The task was to set the biaxial strain in its plane so that NbReS4 (single layer) had an ionisation energy of 5.791 eV, within 0.008 eV. Calculations with HSE06@PBE in GPAW 26.7.0 answered it. The crystal structures had been relaxed with PBE before these calculations. We could run the calculations at 0, +0.8, +1.6 and +2.4 % and at no other settings.

We started at 0 %. The result was 5.951 eV. The first run had used the setting at one end of the range. Its result was too high. Only settings on one side were left. The next was +1.6 %. It gave 5.840 eV. A linear estimate put the target at about +2.31 %. The next run used +2.4 %, the nearest setting. Result: 5.790 eV. The target was 5.791 eV, and this result fell within the tolerance. The search ended.